The question is which biaxial strain in the (100) plane brings the mean nearest-neighbour distance of WMoSeS3 (Cm) to 2.416 Å, with a tolerance of 0.001 Å. It is answered with r2SCAN+D3(BJ) calculations in VASP. No runs can be made at settings other than -0.75, 0, +0.75 and +1.5 %.

At 0 %, the first calculation gives 2.421 Å. The next run uses −0.75 % and gives 2.416 Å. It was chosen because the value so far is too high and stretching a crystal usually moves its atoms apart. This meets the target within the tolerance. The search ends after two runs.